### Finding the biaxial strain in the (0001) plane at which AlBP2 (P3m1) reaches a target density

The question addressed here is which biaxial strain in the (0001) plane brings the density of AlBP2 (P3m1) to 2.587 g/cm³, to within 0.009 g/cm³, and it is answered by a series of PBEsol calculations with VASP. Runs are available at -2, -1, 0, +1 and +2 % and at no other setting.

Starting at −2 %, we obtain 2.717 g/cm³.

As the current result is too high and stretching a crystal usually lowers its density, the search continues on the side this indicates, with 0 %. That run gives 2.626 g/cm³.

Drawing a straight line through the two most recent results, we estimate that the target is reached near +0.9 %. We therefore run at +1 %, the closest available setting, and obtain 2.582 g/cm³.

Since this falls inside the tolerance, the search ends, after three runs in total.